### Screening crystals of space group P3m1 that contain arsenic for a given band gap

Which of 9 crystals of space group P3m1 that contain arsenic has a band gap of 0.400 eV, within 0.040 eV? We answer this by calculating the band gap of one candidate after another with WC in FLEUR. All structures used here were relaxed beforehand with PBE. The mean atomic mass of each candidate is already known and is listed below.

```
candidate,mean atomic mass (u)
Ga2AsP,61.34
GaInAsN,68.37
NiPtAsI,113.90
Al2GaAs2P,50.75
AlInAsP,61.92
In2AsP,83.88
AlGa2As3,65.20
AlGa3Sb3As,84.54
Al2AsP,39.96
```

For crystals of space group P3m1 that contain arsenic, earlier results indicate that the band gap is mostly smaller where the mean atomic mass is higher. This trend guides the search.

We start with GaInAsN, which gives 0.000 eV. The value is too low. We therefore turn to Al2GaAs2P, whose mean atomic mass is lower at 50.75 u, and obtain 1.031 eV. A straight line through the two most recent results meets the target at a mean atomic mass near 61.53 u. The nearest remaining candidate, Ga2AsP with 61.34 u, gives 0.605 eV. Drawing a straight line through the last two points gives a mean atomic mass of about 66.44 u for the target. AlGa2As3, with 65.20 u, is the nearest of those left and gives 0.404 eV. This matches the target of 0.400 eV, so the search ends with this crystal.